Finding the biaxial strain in the (100) plane that gives TaNbCN (P4/mmm) the mean nearest-neighbour distance we want

The question here is at which biaxial strain in the (100) plane the mean nearest-neighbour distance of TaNbCN (P4/mmm) reaches 2.217 Å, within 0.002 Å. We'll answer it with BLYP calculations in VASP. We can only run it at -2.4, -1.2, 0, +1.2 and +2.4 %, so those are the settings to pick from.

At 0 %, the result is 2.254 Å.

We know that stretching a crystal usually moves its atoms apart. With the current value too high, the sensible next step is -2.4 %, and that gives 2.218 Å.

So we're within the tolerance, and that ends the search.